### Selecting from crystals that contain tin for a required mean nearest-neighbour distance

The question here is which of 12 crystals that contain tin has a mean nearest-neighbour distance of 2.1770 Å, within 0.0300 Å. We calculate the mean nearest-neighbour distance for one candidate at a time, using LDA in VASP.

The table below lists the mean atomic mass of each candidate, which is already known.

| candidate | structure | mean atomic mass (u) |
|---|---|---|
| Pd8Ge4SnPb3 | Cm | 118 |
| SiSn2 | P3m1 | 89 |
| CuAgPdSn | F-43m | 99 |
| TiSnSO2 | Pmm2 | 46 |
| BaSrHfSnO6 | P4mm | 62 |
| SiGeSnN4 | P2_1/m | 39 |
| PbSnS2 | R3m | 98 |
| RhSn | NiAs type | 111 |
| SnTeSe | P6_3mc | 108 |
| CuAuSn2 | Pnnm | 124 |
| PtSn2 | Pnnm | 144 |
| Ag2AuSn | Heusler | 133 |

In crystals that contain tin, as earlier results show, the mean nearest-neighbour distance is mostly larger when the mean atomic mass is higher. This served as our guide in the search.

1. The first candidate is RhSn, and its mean nearest-neighbour distance comes out as 2.6455 Å.
2. To bring the value down, we take BaSrHfSnO6, which has a lower mean atomic mass (62 u). This gives 2.1897 Å.

This is within the tolerance of the target value, so this crystal is the one we wanted and no further candidates need to be checked.